Calculations with PBE+D3(BJ) in VASP determine the biaxial strain in the (0001) plane at which the maximum zone-centre phonon frequency without LO shift of WTeS (P-6m2) comes to 387.8 cm⁻¹, within 1.0 cm⁻¹. The available settings are limited to -2.4, -1.2, 0, +1.2 and +2.4 %.

The run at 0 % comes first and gives 402.8 cm⁻¹. With the result too high and only one run so far, a second is made at +1.2 %: 395.6 cm⁻¹. By a straight line through the two latest values, the target lies at about +2.5 %. At +2.4 %, the nearest setting, the result is 387.8 cm⁻¹. The value is close enough to the target, so no further run is needed. The search took three runs.

The complete sequence of runs is given in the following table.

| strain (%) | max. phonon at Γ, no LO shift (cm⁻¹) |
|---|---|
| 0 | 402.8 |
| 1.2 | 395.6 |
| 2.4 | 387.8 |